Which of 10 crystals that contain gallium has a Young's modulus of 33.68 GPa, within a tolerance of 5.00 GPa? To answer this, the Young's modulus is computed for each candidate in turn with PET-MAD-S 1.6+D3(BJ) in UPET.

For each candidate the volume per atom is known from prior calculations, as set out below.

| candidate | volume per atom (Å³) |
|---|---|
| Y2AlGa2InN6 (P1) | 13.60 |
| Ga3As2P (P3m1) | 21.59 |
| Ga2In2TeSeS2 (P3) | 26.70 |
| AlGa2In3P6 (Cm) | 22.65 |
| Ga4SbAsP2 (I-4) | 22.43 |
| Sc4GaN5 (I4/mmm) | 10.82 |
| Ga3SbAsP (Imm2) | 23.42 |
| AlGa4Sb3AsP (P1) | 25.35 |
| Ga2SeS (Cm) | 22.86 |
| Ga2In2SbAs2P (C2) | 25.78 |

Prior results for crystals that contain gallium suggest that the Young's modulus is mostly lower where the volume per atom is larger, and the search makes use of this relation. The first calculation concerns Ga2SeS and yields a Young's modulus of 50.92 GPa. As the result is too high, AlGa4Sb3AsP is chosen next, its volume per atom of 25.35 Å³ being larger. It produces 89.78 GPa. For AlGa4Sb3AsP, the result moved away from the target in spite of the rule of thumb. Evidently the volume per atom is not all that matters, and further candidates are considered. As the result is too high, Ga2In2TeSeS2 is chosen next, its volume per atom of 26.70 Å³ being larger. It produces 33.82 GPa. With this value the search is complete, as this crystal meets the requirement.